**Selecting crystals that contain arsenic by bulk modulus**

For 11 crystals that contain arsenic, the question is which one has a bulk modulus of 73.90 GPa within 2.00 GPa. Runs use PET-OMat-S+D3(BJ) with UPET, one crystal at a time.

Known volume per atom of the candidates, from earlier calculations:

| candidate | volume per atom (Å³) |
|---|---|
| Ga2B2Sb2AsP (Pm) | 19.713 |
| AlGa2In3As6 (P3m1) | 25.696 |
| Ga5As4P (Cm) | 22.362 |
| AlInSbAs (P3m1) | 28.579 |
| Ga3InAs4 (P-4m2) | 24.302 |
| Ga4InSbAs4 (R3m) | 25.244 |
| Ga2AsP (R3m) | 21.524 |
| Cs4MnAs2Cl12 (R-3m) | 29.362 |
| Mg2AsBr (R3m) | 27.898 |
| AlIn2As2P (I-4m2) | 25.492 |
| Al2SbAs (R3m) | 25.875 |

Earlier results for crystals that contain arsenic show that those with a larger volume per atom mostly have a lower bulk modulus. This trend guides the choice of candidates, and it applies only to crystals that contain arsenic.

Al2SbAs comes first and gives 61.10 GPa.

The result falls short of the target. Next is Ga4InSbAs4, whose volume per atom is smaller at 25.244 Å³, and it gives 58.80 GPa.

The result for Ga4InSbAs4 moved away from the target, against the rule of thumb, so the volume per atom is not all that counts. The search continues. The next candidate, Ga5As4P, has a smaller volume per atom of 22.362 Å³ and gives 68.32 GPa.

By linear estimate from the last two results, the target lies near a volume per atom of 20.673 Å³. The closest remaining candidate, Ga2AsP at 21.524 Å³, gives 74.53 GPa.

The value lies within the tolerance, so this crystal is the answer to the search.